Here we search for the pressure that brings the density of BaSrTi2Se6 (P4/mmm) to 5.40 g/cm³ within 0.03 g/cm³, using PBE in GPAW. The available settings are 0, 2, 4 and 8 GPa, and no others can be used for a run.

We begin with 2 GPa, which gives 5.28 g/cm³.
The current value is too low, and since pressure raises the density, we choose 4 GPa for the next run. It yields 5.42 g/cm³.
That is within the tolerance, and the search ends here.
Interpolated between the runs, exactly 5.40 g/cm³ corresponds to about 3.71 GPa.